## Adjusting strain along [001] under uniaxial stress to reach a given transverse strain in ZrZnNi4 (F-43m)

The strain along [001] under uniaxial stress that brings the transverse strain of ZrZnNi4 (F-43m) to 0.63 % ± 0.06 % is sought, using PBEsol in Quantum ESPRESSO 7.5. Only the following settings are available for runs: -1.6, -0.8, +0.8 and +1.6 %.

Starting at +0.8 % gives -0.26 %. A crystal that is stretched in one direction usually shrinks across it. As the value is too low, -0.8 % is the next setting to try. It gives 0.28 %.

A straight line through the last two runs reaches the target near -1.84 %. The nearest available setting, -1.6 %, gives 0.61 %. That meets the target within the tolerance. The search stops here after three runs.